**Value of the pressure for a chosen Grüneisen parameter in Sc (hcp)**

Calculations with PBEsol in VASP are used to find the pressure that brings the Grüneisen parameter of Sc (hcp) to 0.80, within 0.01. Calculations are available only at the following settings: 0, 2, 4 and 6 GPa.

The run at 0 GPa comes first and gives 0.88. A value that is too high at an extreme setting leaves one direction open. The search moves to 4 GPa, which gives 0.73. Drawing a straight line through the last two results puts the target near 2.1 GPa. At 2 GPa, the nearest setting, the value is 0.80. This is within the tolerance, which ends the search after three runs.

The runs appear in the table below in the order in which they were carried out.

```
pressure (GPa)  Grüneisen parameter at 300 K
0                                       0.88
4                                       0.73
2                                       0.80
```